Search among crystals that contain lutetium for a given Young's modulus

Of 12 crystals that contain lutetium, the one whose Young's modulus equals 98.0 GPa to within 6.0 GPa is to be identified. Calculations are done singly, with MACE-MPA-0 using MACE 0.3.16. From previous calculations, the following values of the mean nearest-neighbour distance are known for the candidates.

\begin{tabular}{lrr}
\hline
candidate & structure & mean nearest-neighbour distance (Å) \\
\hline
CsLuCdS3 & Cmcm & 2.73 \\
LuScAl2O6 & P2\_1/c & 1.86 \\
La2LuYO6 & Pm & 2.29 \\
LaLuBiAs & R3m & 3.02 \\
LuNbSiGeO8 & I-4m2 & 1.78 \\
LuYCu6 & R-3m & 2.55 \\
LuAg & CsCl type & 3.09 \\
CsLuTi2O6 & P4/mmm & 2.10 \\
ErLu & WC type & 3.43 \\
LuTaPb2O6 & R3 & 2.12 \\
Lu2CuO4 & I4/mmm & 2.08 \\
LuSc3O6 & R3 & 2.09 \\
\hline
\end{tabular}

For crystals that contain lutetium, previous results indicate that the Young's modulus is mostly lower when the mean nearest-neighbour distance is larger. This is used to order the candidates.

For CsLuTi2O6, the first candidate, the calculation gave 140.3 GPa.

Too high. Following the rule of thumb, LuYCu6 was chosen next for its larger mean nearest-neighbour distance of 2.55 Å, and it gave 76.5 GPa.

A linear estimate from the last two results placed the target at a mean nearest-neighbour distance of about 2.40 Å. The nearest candidate left was La2LuYO6 (2.29 Å), which gave 85.5 GPa.

Too low. Following the rule of thumb, LuTaPb2O6 was chosen next for its smaller mean nearest-neighbour distance of 2.12 Å, and it gave 97.5 GPa.

The result matches the target of 98.0 GPa, so this is the crystal that was looked for. The search took four runs.